Runs with PBE+D3(BJ) in SIESTA determine at which biaxial strain in the (0001) plane the volume per atom of ZnSnO3 (R3c) comes to 11.99 Å³, within 0.02 Å³. The available settings are limited to 0, +1, +2 and +3 %.

The run at 0 % comes first and gives 11.63 Å³.

As the value is too low and stretching a crystal usually gives it more volume, the next run uses +2 %. The result is 11.86 Å³.

A linear estimate from the last two runs gives about +3.1 %. The closest setting available is +3 %, which yields 11.99 Å³.

With the target of 11.99 Å³ met within tolerance, no further run is needed. The search took three runs.